We set out to find which of 13 crystals of space group Amm2 has a formation energy of −0.50 eV/atom, within 0.05 eV/atom, calculating the formation energy with HSE06 in the unnamed code for one candidate at a time.

Previous calculations provide the mean nearest-neighbour distance for all candidates, which are summarised in the table that follows.

| candidate | mean nearest-neighbour distance (Å) |
|---|---|
| ZrW2MoN2 | 2.06 |
| ZrHfTiAlN | 2.30 |
| Ti2Pd3WGe3 | 2.53 |
| Ga3AlN4 | 1.90 |
| Zr3Ta5N8 | 2.21 |
| TaWMo2N4 | 2.16 |
| Ta5Nb3N8 | 2.19 |
| Ta2Co4Si3Ge | 2.30 |
| WMoSiGe3 | 2.63 |
| ZrTiW2N2 | 2.03 |
| Ti2TaPd3Ge3 | 2.54 |
| SrNb6O16 | 1.95 |
| Cu2AgSn | 2.74 |

Among crystals of space group Amm2, a larger mean nearest-neighbour distance has generally gone together with a higher formation energy in earlier results, so the search was steered accordingly.

For ZrHfTiAlN, the first candidate, the formation energy turned out to be −1.04 eV/atom. That was lower than wanted, so the search continued with Ti2Pd3WGe3, which has a larger mean nearest-neighbour distance at 2.53 Å. Its result was −0.51 eV/atom. This is the crystal that was sought, so the search ended here after two runs.